Using PBEsol in VASP 6.6.1, we determine the strain along [100] under uniaxial stress at which Al2Ga2As3P (Cm) attains a density of 4.26 g/cm³, to within 0.01 g/cm³. We compute this quantity only at -2, -1, 0, +1 and +2 %.

We start at 0 % and obtain 4.21 g/cm³. So far the value is too low. The known trend that stretching a crystal usually lowers its density points toward −2 %, and the run there produces 4.26 g/cm³. This run satisfies the tolerance and completes the search.